The target is an elastic constant C33 of 234 GPa, within 4 GPa, among 8 crystals of space group R3 that contain oxygen. Each candidate is calculated in turn with PBE, using the unnamed code. Known values of the mean nearest-neighbour distance from earlier calculations are collected for all candidates here.

```
candidate	mean nearest-neighbour distance (Å)
YGaIn2O6	2.084
ScGaIn2O6	2.045
MgZnSiGeO6	1.864
Al3BiO6	1.938
Hf2AlCuO6	1.989
VCr2AlO6	1.941
LaGaIn2O6	2.093
Ti2AlCuO6	1.909
```

For crystals of space group R3 that contain oxygen, earlier results show that the elastic constant C33 is mostly lower where the mean nearest-neighbour distance is larger. This rule guides which candidate comes next.

The search opens with VCr2AlO6, whose elastic constant C33 comes out as 334 GPa. Too high a value calls for a larger mean nearest-neighbour distance. The candidate LaGaIn2O6, with 2.093 Å, is calculated next and gives 179 GPa. A straight line through the last two results puts the target at a mean nearest-neighbour distance of about 2.039 Å. Of the remaining candidates, ScGaIn2O6 comes nearest (2.045 Å) and gives 226 GPa. Since the result falls short of the target, Hf2AlCuO6 follows, its mean nearest-neighbour distance being smaller at 1.989 Å. The result is 235 GPa. This crystal matches the target of 234 GPa and is the one that was looked for. The search ends after four runs.